To find which of 11 crystals that contain zinc reaches a band gap of 1.4 eV within 0.1 eV, calculations with PBEsol in Quantum ESPRESSO 7.5 are made candidate by candidate. Listed below is the formation energy of each candidate, taken from earlier calculations.

| candidate | structure | formation energy (eV/atom) |
|---|---|---|
| ZnSe | rock salt | −0.41 |
| Mg2Zn4Te3Se3 | P3m1 | −0.65 |
| Ca2MgZnPd | Imm2 | −0.41 |
| ScZnGaO4 | R3m | −2.41 |
| Zn3BeSe4 | P3m1 | −0.66 |
| Mg6ZnS7 | R-3m | −1.36 |
| ZnHgS2 | R3m | −0.47 |
| ZnIn6SiN8 | Pm | −0.15 |
| Zn6Cd2SeS7 | Cm | −0.73 |
| Mg5Zn5Ag2 | Pm | 0.01 |
| La2ZnPd | P4/mmm | −0.48 |

Earlier results for crystals that contain zinc show that those with a higher formation energy mostly have a smaller band gap, which guides the choice among these candidates.

The search starts with Mg2Zn4Te3Se3, which gives 0.6 eV.

The value falls short, so the choice falls on a lower formation energy: Mg6ZnS7 (−1.36 eV/atom) yields 1.8 eV.

Next, because the value is too high, comes Zn6Cd2SeS7, whose formation energy of −0.73 eV/atom is higher. Its result is 1.4 eV.

Since this is within the tolerance of the target value, this crystal is the one that was looked for, found after three runs.